The biaxial strain in the (0001) plane at which TaSe2 (CdI2 type) reaches a given maximum zone-centre phonon frequency without LO shift

The runs below search for the biaxial strain in the (0001) plane that gives TaSe2 (CdI2 type) a maximum zone-centre phonon frequency without LO shift of 276 cm⁻¹, allowing 1 cm⁻¹ either way. They were done with r2SCAN+rVV10 in VASP. Calculations exist at -3, -2, -1 and 0 %. Settings in between were not run.

At 0 %, the first calculation gives 267 cm⁻¹. The first run used a setting at one end of the available range, and its value came out too low. Only settings on one side of it remain, so the next run uses -2 %. It gives 276 cm⁻¹. Since this falls within the tolerance, the search is complete.